Sought: the pressure at which TaNbRu2 (P4mm) has a mean nearest-neighbour distance of 2.678 Å, within 0.002 Å. Calculations with r2SCAN in the unnamed code. The available settings are limited to 0, 2, 4 and 8 GPa.

At 0 GPa: 2.694 Å. As pressure usually brings the atoms closer together, a value that is too high points to 2 GPa. That run gives 2.689 Å. A straight line through the last two runs reaches the target at about 6.4 GPa. The nearest available setting, 8 GPa, gives 2.674 Å. The target lies between the results at 2 GPa and 8 GPa, so next 4 GPa: 2.684 Å. Neither 4 GPa nor 8 GPa, the two settings whose results enclose 2.678 Å, is within tolerance. 8 GPa is closer, giving 2.674 Å. A straight line between them places the target at approximately 6.4 GPa.